Which of 15 crystals that contain germanium has a minimum direct gap of 4.369 eV, within 0.200 eV? We calculate the minimum direct gap with PBEsol in Quantum ESPRESSO 7.5, one candidate at a time.

Earlier calculations give the mean nearest-neighbour distance for every candidate, as shown in the following table.

| candidate | mean nearest-neighbour distance (Å) |
|---|---|
| TiGeO4 (P6_3mc) | 1.7488 |
| SiGeS2O2 (C2) | 1.8284 |
| HfGeO3 (R3m) | 1.9948 |
| Ti2GeO6 (C2) | 1.7715 |
| SiGe5N8 (R-3m) | 1.9075 |
| Ge2SiN4 (R3m) | 1.8669 |
| Si4Ge (I-4m2) | 2.3632 |
| Y2SiGeO7 (C2/m) | 1.7879 |
| Nb2Co2SiGe (P-4m2) | 2.4225 |
| ZrGeO4 (Pmma) | 1.9334 |
| ZrTi2GeO8 (I-42m) | 1.8668 |
| GeSiC2 (P-4m2) | 1.9139 |
| Si3GeO8 (Pmmm) | 1.7859 |
| GePbSeS (R3m) | 2.7789 |
| Ti3GeO8 (P2) | 1.8771 |

For crystals that contain germanium, a larger mean nearest-neighbour distance has mostly gone together with a smaller minimum direct gap in earlier results, and this helps us decide which candidate to try.

A first calculation for Ti2GeO6 gives 3.893 eV. Since the result is below the target, we look for a smaller mean nearest-neighbour distance. TiGeO4, at 1.7488 Å, gives 4.402 eV. That is close enough to 4.369 eV, and the search among the crystals is complete.